## Data on Rb2PtS2 (Immm): biaxial strain in the (001) plane and the resulting volume per atom

The aim is to find the biaxial strain in the (001) plane at which the volume per atom of Rb2PtS2 (Immm) reaches 28.28 Å³, to within 0.10 Å³. The volume per atom is calculated with PBE in CP2K 2026.2. Calculations are available only at the following settings: -3, -1.5, 0, +1.5 and +3 %.

A first calculation at 0 % gives 27.60 Å³.

It is known that stretching a crystal usually gives it more volume. With the current value too low, the next run therefore uses +3 % and returns 28.90 Å³.

A linear estimate based on the last two runs gives about +1.6 %. Taking the nearest available setting, +1.5 %, the result is 28.23 Å³.

The result agrees with the target of 28.28 Å³ within the tolerance, so the search stops here.